The question was which of 11 crystals that contain phosphorus had a Young's modulus of 36.0 GPa, within 7.0 GPa. The Young's modulus was calculated for one candidate at a time with LDA in CP2K. Below, each candidate is listed with its mean nearest-neighbour distance, taken from earlier calculations.

| candidate | mean nearest-neighbour distance (Å) |
|---|---|
| Ca2PBr (P-6m2) | 2.83 |
| Al3P2N (I-4m2) | 2.15 |
| In2AsP (P-4m2) | 2.56 |
| AlIn3SbAsP2 (Cm) | 2.49 |
| In6SbAsP4 (C222) | 2.57 |
| GaB2P3 (Imm2) | 2.01 |
| Al2In2SbAsP2 (Pmm2) | 2.47 |
| InP (zinc blende) | 2.53 |
| CdSnP2 (I-42d) | 2.50 |
| AlGaIn2As2P2 (Fmm2) | 2.43 |
| BP (zinc blende) | 1.94 |

For crystals that contain phosphorus, earlier results indicated that the Young's modulus was mostly lower where the mean nearest-neighbour distance was larger. This rule guided the search. The search began with GaB2P3, which gave 260.4 GPa. To bring the value down, In6SbAsP4 was calculated next, its mean nearest-neighbour distance being 2.57 Å and thus larger. The result was 76.7 GPa. The value lay above the target, so Ca2PBr, with a larger mean nearest-neighbour distance (2.83 Å), followed. It gave 32.2 GPa. The search ended here, since this was the crystal that had been sought.